This page records a search for the strain along [111] under uniaxial stress that gives SiO2 (Fd-3m) a volume per atom of 16.302 Å³, within 0.020 Å³. All runs were made with non-SCC DFTB in DFTB+ 25.1. Only the settings -2.4, -1.2, 0, +1.2 and +2.4 % can be used for the runs.

The search is started at -2.4 %, where 16.045 Å³ results. It is known that stretching a crystal usually gives it more volume. With the current value too low, the search was therefore moved to -1.2 %, which gave 16.131 Å³. The last two runs are joined by a straight line, which meets the target at about +1.2 %. The nearest setting, +1.2 %, gives 16.300 Å³. The target of 16.302 Å³ is reached within the tolerance. No further settings were tried.